Search of crystals of two elements for a target Debye temperature

Objective: identify which of 13 crystals of two elements has a Debye temperature of 588 K, within 20 K. The Debye temperature is calculated with r2SCAN in the unnamed code, one candidate at a time.

Candidate mean nearest-neighbour distances from earlier calculations are tabulated below.

\begin{tabular}{lrr}
\hline
candidate & structure & mean nearest-neighbour distance (Å) \\
\hline
ThRu2 & cubic Laves & 2.8544 \\
NbO2 & I4\_1/a & 1.9538 \\
IrSn & P6/mmm & 2.7275 \\
TiW2 & CdI2 type & 2.7208 \\
TaN & P-62m & 2.0814 \\
GaRu & CsCl type & 2.5966 \\
GeO2 & P4\_2/mnm & 1.8771 \\
RuGe & CsCl type & 2.6056 \\
SnC & zinc blende & 2.1863 \\
CsF & rock salt & 3.0060 \\
YRh & CsCl type & 2.9582 \\
Mo3Si & Pm-3n & 2.5146 \\
ThCo2 & cubic Laves & 2.6818 \\
\hline
\end{tabular}

The choice of candidate follows a trend seen in earlier results for crystals of two elements. There, a larger mean nearest-neighbour distance mostly comes with a lower Debye temperature. Starting with ThRu2, the calculated Debye temperature is 106 K. The last value is too low. Moving to a smaller mean nearest-neighbour distance, the next candidate is GeO2, with 1.8771 Å. It gives 768 K. By a linear estimate from the last two results, the target lies at a mean nearest-neighbour distance near 2.1428 Å. SnC, at 2.1863 Å, is the closest remaining candidate and gives 483 K. From a straight line through the two latest results, the target corresponds to a mean nearest-neighbour distance of about 2.0724 Å. The next candidate is TaN, at 2.0814 Å, with a result of 548 K. A straight line through the last two results places the target at a mean nearest-neighbour distance of about 2.0168 Å. Of the remaining candidates, NbO2 is nearest, at 1.9538 Å, and gives 579 K. This crystal satisfies the requirement, so no further candidates are checked. Total: five runs.